GFN1-xTB calculations in tblite 0.8.0 are used to find the strain along [100] under uniaxial stress that gives Ga2In3P5 (I-4m2) a mean nearest-neighbour distance of 2.4914 Å. A result within 0.0008 Å counts as a match. Calculations can be run at -2.4, -1.2, 0, +1.2 and +2.4 % and at no other settings.

The first run, at 0 %, gives 2.5034 Å. The value so far is too high. It is known that stretching a crystal usually moves its atoms apart. The next setting is therefore -2.4 %. It gives 2.4919 Å. That is within the allowed distance from 2.4914 Å. The search is complete.